For SnO2 (Pbcn), I want to know at which share of Sn replaced by Si the lattice parameter a equals 4.74 Å to within 0.03 Å. I run the unnamed code with r2SCAN at a series of settings to find out. My runs are restricted to 0, 25, 50, 75 and 100 %.

I started at 100 %, which gives 4.07 Å.

First run: extreme setting, value too low. Remaining settings lie on one side. Run at 50 % gives 4.48 Å.

On a linear estimate through the last two runs, the target lies at about 18 %. I used 25 %, the nearest available, and obtained 4.57 Å.

The result is still short of the target, so I went further, to 0 %. The result there is 4.73 Å.

Since this is within the tolerance, no further runs were needed.